**Search among crystals that contain germanium for a prescribed effective electron mass**

PBEsol calculations in VASP are used to identify, among 15 crystals that contain germanium, a crystal whose effective electron mass equals 0.54 mₑ within 0.04 mₑ. One candidate is calculated at a time. The following table lists the candidates together with their band gap, taken from earlier calculations.

```
candidate	band gap (eV)
MgAl4GeN6 (Cm)	3.17
Zr3GeO8 (P2/m)	2.32
PtGeF6 (R-3m)	1.65
LuScSiGeO7 (P1)	4.55
GePbN2O (Cm)	0.39
ZrTiGe2O6 (Fm-3m)	1.65
ZrGe3O8 (C2/m)	1.93
Ti2SiGeO8 (C2/m)	1.13
Sr2Ge (Pnma)	0.30
Ge2Bi2Se5 (Cm)	0.32
Mg2HfGeO6 (Cm)	3.04
TiSiGeSnO8 (P1)	3.22
Si3GeO8 (Immm)	3.80
Hf2SiGeO8 (Pm)	2.56
HfSi2GeO8 (P1)	3.92
```

Earlier results for crystals that contain germanium show that a larger band gap mostly goes with a larger effective electron mass, and this trend is used to guide the choice of candidates.

The first candidate, ZrTiGe2O6, yields an effective electron mass of 0.27 mₑ.

As the result is too low, Zr3GeO8 is calculated next, its band gap of 2.32 eV being larger. It yields 0.57 mₑ.

With this value, the target of 0.54 mₑ is reached, and this crystal was taken as the answer after two runs.